**Searching among crystals of four elements for a prescribed density**

We seek, among 14 crystals of four elements, a crystal with a density of 3.362 g/cm³ to within 0.200 g/cm³. Each candidate is calculated in turn with PET-OMAD-S, using UPET.

The mean atomic mass is already known for every candidate and is listed in the table below.

```
candidate    structure  mean atomic mass (u)
Si3Ge2Sn2Pb       Fmm2                 84.27
AlInSbP            R3m                 73.63
TaNbTeC           Imm2                103.37
MgHfIn2O6        P-3m1                 52.84
Ti2TaVSi4         Pmmm                 55.00
K2GaBO4          F-43m                 27.84
TaNb3Ru4Sb4      P-43m                112.58
LiYAuP2           Pmmm                 70.95
Hg6Te3Se2S        P3m1                148.03
LiNiClO6          P312                 21.90
Cs2AgBiBr6       Fm-3m                106.21
TiSn3Se4S4          Cm                 70.68
Ga2Tl2Te3Se       Cmcm                126.25
LiLaSnP2          Pmmm                 65.30
```

For crystals of four elements, earlier results suggest a simple guide: a higher mean atomic mass usually comes with a higher density. The choice of candidates follows this rule. The search starts with Hg6Te3Se2S, and the result is 7.906 g/cm³. The value is above the target, and the next candidate is therefore TiSn3Se4S4, whose mean atomic mass of 70.68 u is lower. Its result is 4.949 g/cm³. On a linear estimate from the last two results, the target corresponds to a mean atomic mass of roughly 29.17 u. The closest remaining candidate is K2GaBO4, at 27.84 u, which yields 3.425 g/cm³. That agrees with 3.362 g/cm³ within the tolerance, so this crystal is the one we were looking for.